The search covers 12 crystals of space group P-62m that contain silicon. The goal is a formation energy of -0.7771 eV/atom, within 0.0200 eV/atom. One by one, candidates get a MACE-MPA-0 calculation in MACE 0.3.16.

Earlier calculations give the volume per atom of each candidate. The table lists them.

\begin{tabular}{lr}
\hline
candidate & volume per atom (Å³) \\
\hline
Ti3Co3SiGe2 & 13.49 \\
PdRuSi & 14.03 \\
Ti3Co3Si2Sn & 14.19 \\
ZrRuSi & 16.16 \\
Y10Si3Ge3 & 24.92 \\
Ni6Si2B & 10.28 \\
HfReSi & 15.86 \\
MnPdSi & 13.98 \\
NbMnSi & 14.09 \\
Sc10Si3Ge3 & 20.04 \\
Pt2Si & 14.81 \\
ZrPdSi & 16.57 \\
\hline
\end{tabular}

Earlier results give a useful hint, at least for crystals of space group P-62m that contain silicon. The volumes per atom and formation energies mostly move in opposite directions. So a candidate with a larger volume per atom likely has a lower formation energy.

The search begins with ZrRuSi. The calculation gives -0.9457 eV/atom.

To bring the value up, we need a smaller volume per atom. Ti3Co3SiGe2 has 13.49 Å³ and gives -0.6755 eV/atom.

Fitting a straight line to the last two results gives a volume per atom of about 14.49 Å³. So Ti3Co3Si2Sn is next, at 14.19 Å³. Its result is -0.6265 eV/atom.

Ti3Co3Si2Sn breaks the rule of thumb. Its result is further from the target. Other things besides the volume per atom matter. The search continues. To bring the value down, we need a larger volume per atom. HfReSi has 15.86 Å³ and gives -0.7830 eV/atom.

That matches the target of -0.7771 eV/atom. The search ends here, after four runs.